**The strain along [111] under uniaxial stress that brings ZnS (zinc blende) to the wanted phonon-limited electron mobility at 300 K along the stress**

You want to know what strain along [111] under uniaxial stress brings the phonon-limited electron mobility at 300 K along the stress of ZnS (zinc blende) to 457.4 cm²/(V s), give or take 1.0 cm²/(V s). I find out with PBEsol in Quantum ESPRESSO 7.5. The mobility also draws on other calculations: HSE06 bands from VASP, and GGA electron–phonon couplings from Quantum ESPRESSO. The available runs cover -1.5, -0.75, 0, +0.75 and +1.5 %, with nothing in between.

I start at 0 % and get 460.3 cm²/(V s). The value lies above the target. To find the direction, I add a run at -1.5 %, which gives 443.9 cm²/(V s).

The target sits between what -1.5 % and 0 % give. I run -0.75 %, between them, which gives 453.6 cm²/(V s). Although 457.4 cm²/(V s) falls between the results for the neighbouring settings -0.75 % and 0 %, neither of them comes within the tolerance, so the search ends without a match. Of the two, 0 % comes closest with 460.3 cm²/(V s), and interpolating linearly between them puts the target near -0.32 %.